**Worked example: finding the biaxial strain in the (0001) plane at which CdCl2 (R-3m) reaches a chosen band gap**

In this exercise we ask at which biaxial strain in the (0001) plane the band gap of CdCl2 (R-3m) reaches 4.548 eV, within 0.010 eV. We answer it with HSE06@PBE calculations in GPAW 26.7.0. The atomic positions and cell shapes were taken from a relaxation with PBE+D3(BJ). The available settings are limited to -1, 0, +1 and +2 %.

As a starting point we take 0 %, which gives 4.713 eV.

That is too high. From one run we cannot tell which way to go, so we try +1 % next. It gives 4.637 eV.

The last two runs define a straight line that meets the target at around +2.2 %. At +2 %, the closest setting, we get 4.553 eV.

We are within the tolerance now, and the search stops.